To pin down the pressure at which BiAsPI (P3m1) had a volume per atom of 27.65 Å³, within 0.07 Å³, a series of PBE+D3 runs was made in CP2K. Only a fixed set of settings was available for the simulations: 0, 0.5, 1 and 2 GPa.

A first calculation at 0.5 GPa yielded 27.26 Å³.

The value so far was too low. Since pressure lowers the volume per atom, the next run used 0 GPa, which gave 27.64 Å³.

That was close enough to 27.65 Å³, and the search ended after two runs.